# Finding the pressure that gives HfSnO4 (R-3m) a target minimum direct gap

The aim is to find the pressure at which HfSnO4 (R-3m) has a minimum direct gap of 4.579 eV to within 0.008 eV, using HSE06@PBE in GPAW. Before the calculations, the structures were relaxed using PBEsol. Calculations can only be run at the following settings: 0, 2.5, 5 and 7.5 GPa.

A first calculation at 0 GPa yields 4.515 eV. Starting from an extreme setting gave a value below the target. That leaves only the settings on one side, and 2.5 GPa comes next, at 4.560 eV. Right direction, not far enough: the run at 7.5 GPa yields 4.641 eV. The target is enclosed by 2.5 GPa and 7.5 GPa. A run at 5 GPa, between them, yields 4.600 eV. Neither 2.5 GPa nor 5 GPa gets within the tolerance of the target, although 4.579 eV lies between their results and the two settings are neighbours. The nearer is 2.5 GPa, giving 4.560 eV. Interpolating linearly gives about 3.7 GPa.